Searching crystals that contain aluminium for a target minimum direct gap

Among 11 crystals that contain aluminium, we seek one whose minimum direct gap equals 0.6 eV within 0.1 eV. The minimum direct gap is computed with PBEsol in GPAW, for a single candidate per run. All structures come from a preceding relaxation carried out with PBE.

For every candidate, the mean atomic mass is known beforehand. It is given in the following table.

| candidate | structure | mean atomic mass (u) |
|---|---|---|
| AlIn3SbP3 | Pmm2 | 73.3 |
| AlGaO3 | Cm | 28.9 |
| AlF3 | R-3c | 21.0 |
| ScAl2Ga3N6 | P31m | 32.7 |
| AlInCu2O4 | P-3m1 | 41.6 |
| Y2ScAl2N5 | C2/m | 34.7 |
| KLaAl2As2 | Pm | 63.6 |
| Al4GaSbP4 | Cm | 42.3 |
| SrHfAl2O6 | Imm2 | 41.6 |
| ScAlGaN3 | Imm2 | 30.6 |
| AlInO3 | Cm | 38.0 |

Previous results for crystals that contain aluminium suggest a rule we can use here: a higher mean atomic mass mostly comes with a smaller minimum direct gap. We pick candidates accordingly.

The first candidate is KLaAl2As2. Its minimum direct gap comes out as 0.2 eV. The result is below the target. We therefore choose a candidate with a lower mean atomic mass, namely Al4GaSbP4 (42.3 u), and obtain 0.6 eV. This crystal is therefore the one we were looking for, and the search ends after two runs.